**Searching crystals of two elements for a chosen density**

One by one, 9 crystals of two elements are calculated with LDA in the unnamed code, with the goal of finding a density of 7.878 g/cm³ within 0.300 g/cm³.

The known mean atomic mass of each candidate is shown below.

| candidate | mean atomic mass (u) |
|---|---|
| ZnAu (CsCl type) | 131 |
| TiAl3 (Pmm2) | 32 |
| WSi2 (P6_222) | 80 |
| PbTe (CsCl type) | 167 |
| B6As (R-3m) | 20 |
| Ni2Si (Pnma) | 48 |
| ZnNi (P4/mmm) | 62 |
| Al2O3 (P1) | 20 |
| CaSe (zinc blende) | 60 |

For crystals of two elements, earlier results indicate that the density is mostly higher where the mean atomic mass is higher. This relation helps in choosing which candidate to try.

A first calculation on ZnAu yields 14.689 g/cm³. As the value is too high, the next candidate should have a lower mean atomic mass. For Ni2Si, with 48 u, the calculation gives 7.799 g/cm³. With Ni2Si at 7.799 g/cm³, the target is met.